Runs with PBEsol in Quantum ESPRESSO 7.5 are made on 13 films with (10-10) faces, one candidate at a time, to find one with a surface energy of 1.0 J/m² to within 0.1 J/m². The mean nearest-neighbour distance of each candidate is known from earlier calculations:

```
candidate	crystal structure	film	mean nearest-neighbour distance (Å)
Zr2CN(10-10)	R-3m	3.8 Å	2.134
CaLiP(10-10)	P-62m	18.0 Å	2.696
CoPd(10-10)	R-3m	4.6 Å	2.417
CdPbS2(10-10)	R-3m	3.5 Å	2.508
Pb3Te2Se(10-10)	P-3m1	7.8 Å	2.957
NiPd(10-10)	R-3m	5.4 Å	2.478
CoCu3Sn4(10-10)	P-3m1	3.5 Å	2.511
AlGa5N6(10-10)	P31m	9.5 Å	1.886
ZnSe(10-10)	wurtzite	6.9 Å	2.369
PdTe(10-10)	NiAs type	3.6 Å	2.699
Al3Pt2(10-10)	P-3m1	3.6 Å	2.460
TlMo3Te3(10-10)	P6_3/m	8.2 Å	2.802
GaInN2(10-10)	R-3m	3.6 Å	2.035
```

Among films with (10-10) faces, a larger mean nearest-neighbour distance has mostly gone with a lower surface energy in earlier results. The search uses this as a guide.

1. First up is CoPd(10-10), which gives 2.0 J/m².
2. As the result is above the target, the next candidate should have a larger mean nearest-neighbour distance. TlMo3Te3(10-10), at 2.802 Å, comes out at 0.1 J/m².
3. Linear estimate from the last two results: a mean nearest-neighbour distance of about 2.620 Å. The closest remaining candidate is CaLiP(10-10), at 2.696 Å, which gives 1.1 J/m².

This crystal meets the target of 1.0 J/m², so no further candidates need checking.